Target: minimum direct gap of Si2N2O (Cmc2_1) equal to 8.27 eV within 0.05 eV, varying pressure. Method GLLB-SC, code GPAW. All calculations use structures relaxed previously with PBE. The setting can only take the values 0, 5, 10 and 15 GPa.

Starting at 0 GPa gives 7.88 eV. Too low at the extreme setting means the remaining settings are all on one side. The next run uses 10 GPa and returns 8.62 eV.

A straight line through the last two runs hits the target at about 5.3 GPa. The nearest available setting is 5 GPa, which gives 8.29 eV. The target was 8.27 eV, and this result is within the tolerance, which ends the search.